# Selection of a candidate from crystals of space group I4/mmm on the basis of elastic constant C11

We sought, among 13 crystals of space group I4/mmm, a crystal with an elastic constant C11 of 242 GPa, within 9 GPa. The elastic constant C11 was calculated for one candidate at a time with PET-OMAD-S in UPET.

The table below gives the mean nearest-neighbour distance of each candidate, taken from earlier calculations.

```
candidate  mean nearest-neighbour distance (Å)
LaCd4                                    2.918
YSc2GaN4                                 2.171
Hf2Au                                    2.942
InAu2                                    2.810
Ta2AgRu                                  2.815
Ba2HfSe4                                 2.759
HfNi2Si2                                 2.368
Ga3InN4                                  2.109
In2CuSn2                                 2.993
Al4Pt                                    2.735
SnPb2SeS2                                2.924
Al3Ru2                                   2.535
BaZn2Si2                                 2.667
```

Earlier results for crystals of space group I4/mmm show that those with a larger mean nearest-neighbour distance mostly have a lower elastic constant C11, and this trend was used to guide the choice of candidates.

The first calculation, for Ga3InN4, yields an elastic constant C11 of 301 GPa. Being above the target, this result points to a larger mean nearest-neighbour distance. HfNi2Si2, with 2.368 Å, was therefore calculated next and gives 242 GPa. This is the crystal sought, identified after two runs.